Question: at what pressure does the longitudinal speed of sound of ZnCO3 (R-3c) reach 7.5 km/s, within 0.1 km/s? I answered this with PBEsol calculations in Quantum ESPRESSO. Only 0, 2.5, 5 and 10 GPa can be run, and nothing in between.

First run, at 2.5 GPa: 7.0 km/s. That is too low, and one run does not show which direction helps, so I ran 0 GPa as well: 6.8 km/s.

Fitting a line through the last two results puts the target near 8.7 GPa. I ran the nearest setting, 10 GPa: 7.5 km/s. That is within the tolerance of the target, so the search stops here after three runs.